The question is at which share of V replaced by Sb the lattice parameter a of VRh3 (Cu3Au type) reaches 3.769 Å, within 0.007 Å. We answer it with PBEsol calculations in GPAW 26.7.0. Keep in mind that the calculations are available at 0, 25, 50, 75 and 100 % and at no other settings.

We start at 25 %. This gives 3.804 Å.

That is too high, and a single run does not tell us which way to move. A second run at 0 % gives 3.766 Å.

This falls inside the tolerance, so no further runs are needed. In total the search took two runs.